Tuning the pressure to reach a chosen Drude plasma energy for Ir (fcc)

For Ir (fcc), the question was which pressure would bring the Drude plasma energy to 10.41 eV, within 0.01 eV. Runs with PBE in VASP were made to settle it. Runs could be carried out only at 0, 1.5, 3 and 4.5 GPa, so the search was restricted to these settings.

A first run was made at 0 GPa. It gave 10.37 eV. With the first run at the end of the available range and its result too low, every remaining candidate lay on one side. We took 3 GPa next and obtained 10.45 eV.

The linear estimate from the last two runs was about 1.5 GPa. The closest setting available was 1.5 GPa, and it gave 10.41 eV. The value was within the tolerance of the target, which ended the search.